We screened 11 crystals of space group Pmn2_1 for a longitudinal speed of sound of 5.47 km/s, within 0.20 km/s, by calculating one candidate at a time with PBEsol in the unnamed plane-wave code.

The previously known mean atomic mass of the candidates is tabulated below.

| candidate | mean atomic mass (u) |
|---|---|
| CsRbPb2Cl6 | 84.5 |
| TiPtSiGe | 85.9 |
| LuTaO4 | 70.0 |
| ZrGeO4 | 38.0 |
| YTaO4 | 55.6 |
| Al2SbAs | 62.7 |
| CsRbPb2I6 | 139.4 |
| HfGeO4 | 52.5 |
| CoPtSiGe | 88.7 |
| CsRbPb2Br6 | 111.2 |
| Al2AsP | 40.0 |

Candidates were chosen according to earlier findings for crystals of space group Pmn2_1, in which a higher mean atomic mass mostly accompanied a lower longitudinal speed of sound.

The calculation for ZrGeO4, the first candidate, yielded 7.92 km/s.

This result was too high, so a crystal with a higher mean atomic mass was taken next: CsRbPb2Cl6, with 84.5 u, gave 2.49 km/s.

Drawing a straight line through the last two results gave an estimated mean atomic mass of about 59.0 u. The closest remaining candidate was YTaO4, with 55.6 u, which gave 5.48 km/s.

This crystal was therefore identified as the one sought, and the search ended after three runs.